The search concerns Bi2Te2Se (R-3m): which strain along [1-100] under uniaxial stress gives a minimum direct gap of 0.396 eV, within 0.004 eV? It is carried out with TM in VASP 6.6.1. A separate HSE06+D3 relaxation preceded these calculations. No settings other than -1.5, -0.75, 0, +0.75 and +1.5 % are available for runs.

At 0 %, the first result is 0.369 eV. Too low. Since one run does not show which way to go, -0.75 % is tried next and gives 0.388 eV. The last step went the right way, but not far enough. Further on, -1.5 % gives 0.408 eV. A target of 0.396 eV falls between the results of the adjacent settings -1.5 % and -0.75 %. Both miss the tolerance. The best available is -0.75 %, at 0.388 eV. The target is reached at about -1.05 % on a straight line between the two results.